Target maximum zone-centre phonon frequency without LO shift: a search through crystals of space group C2

Of 10 crystals of space group C2, one was sought with a maximum zone-centre phonon frequency without LO shift of 473.53 cm⁻¹, within 20.00 cm⁻¹. The maximum zone-centre phonon frequency without LO shift was calculated candidate by candidate, using PET-MAD-S 1.6 in UPET. The volume per atom of each candidate was already known from earlier calculations:

| candidate | volume per atom (Å³) |
|---|---|
| Zn2Al3InSe8 | 24.9 |
| Au4Br3N3 | 20.4 |
| In2Ag2SeS3 | 25.3 |
| Ga4N3F3 | 10.7 |
| Ga4P3F3 | 17.0 |
| TiMoBi2O8 | 13.1 |
| Mg10GaTl | 22.1 |
| Nb3WSi2 | 15.8 |
| Ga4As3F3 | 18.7 |
| Hf3Ge3N8 | 12.4 |

For crystals of space group C2, earlier results showed volume per atom and maximum zone-centre phonon frequency without LO shift moving in opposite directions: where the volume per atom was larger, the maximum zone-centre phonon frequency without LO shift was mostly lower. The candidates were chosen accordingly.

A first calculation on TiMoBi2O8 gave a maximum zone-centre phonon frequency without LO shift of 821.73 cm⁻¹.

Result too high. Moved to a larger volume per atom with Mg10GaTl (22.1 Å³): 271.35 cm⁻¹.

Linear estimate from the last two results: target at a volume per atom of about 18.8 Å³. Closest remaining candidate was Ga4As3F3 (18.7 Å³). Result: 464.94 cm⁻¹.

Its result lay within the tolerance, so this was the crystal looked for. The search ended after three runs.